# Selecting from films that contain indium by ionisation energy

I wanted to find which of 10 films that contain indium has an ionisation energy of 5.45 eV, within 0.03 eV, calculating the ionisation energy for one candidate at a time with PBE in Quantum ESPRESSO.

Earlier calculations provide the band gap for all candidates. I list them here.

| candidate | crystal structure | film | band gap (eV) |
|---|---|---|---|
| AlIn2As2P(010) | Cm | 8.4 Å | 1.3 |
| InCuSeS(010) | Cc | 4.0 Å | 1.4 |
| ScIn2N3(100) | Cmc2_1 | 5.3 Å | 0.8 |
| AlIn2N3(100) | Cmc2_1 | 15.4 Å | 0.8 |
| Ga3In2P5(010) | Cm | 6.0 Å | 0.6 |
| AlInCu2O4(11-20) | P-3m1 | 6.2 Å | 0.5 |
| In3As2P(110) | – | 13 Å, P at the surface | 0.5 |
| AlInSe3(10-10) | R32 | 7.8 Å | 1.0 |
| MgGaInO4(11-20) | R3m | 6.8 Å | 1.7 |
| Ga5InAs6(010) | Cm | 12.4 Å | 0.8 |

Earlier results for films that contain indium link the two properties: a larger band gap mostly means a higher ionisation energy. I pick the candidate accordingly.

I started with Ga5InAs6(010) and obtained 4.91 eV. To bring the value up, I picked AlIn2As2P(010), with a larger band gap (1.3 eV), and got 5.20 eV. Linear estimate: band gap of about 1.7 eV. Nearest remaining candidate: MgGaInO4(11-20), 1.7 eV. Result: 6.08 eV. From a straight line through the last two results, the target lies at a band gap of about 1.4 eV. The run for InCuSeS(010), the nearest remaining candidate at 1.4 eV, gave 5.39 eV. The search closes without a match. Judging by the guiding rule and what I have computed so far, the band gap of the wanted crystal should be between 1.4 eV and 1.7 eV. Among the candidates I have not yet tried, none lies in this window. The nearest value I obtained was InCuSeS(010)'s, at 5.39 eV.